Which of 8 films with (100) faces has an electron affinity of 3.260 eV, within 0.040 eV? We calculate the electron affinity for one candidate at a time, with HSE06 in VASP. The structures used here come from an earlier relaxation with LDA. The band gap of every candidate is known from earlier calculations. Here they are.

```
candidate,crystal structure,film,band gap (eV)
Hf3Ti2O10(100),–,"9 Å, Ti at the surface",3.12
BaBiClO2(100),Cmcm,5.8 Å,3.72
Si3Ge(100),C2/m,"18.9 Å, H-capped",1.38
IrSbS(100),Pmn2_1,3.8 Å,0.65
Bi2Se3(100),Pnma,17.5 Å,1.46
SiGe2(100),Pmn2_1,"7.8 Å, H-capped",1.92
Zr2Hf3O10(100),–,"9 Å, Zr at the surface",4.47
Ga2S3(100),Imm2,3.6 Å,3.79
```

Among films with (100) faces, a larger band gap mostly goes with a smaller electron affinity. Earlier results show this. It guides our choice.

The first candidate is Ga2S3(100). Its electron affinity comes out as 3.105 eV. This is too low. So we pick a crystal with a smaller band gap: BaBiClO2(100), with 3.72 eV. It gives 3.257 eV. With this crystal the search is complete.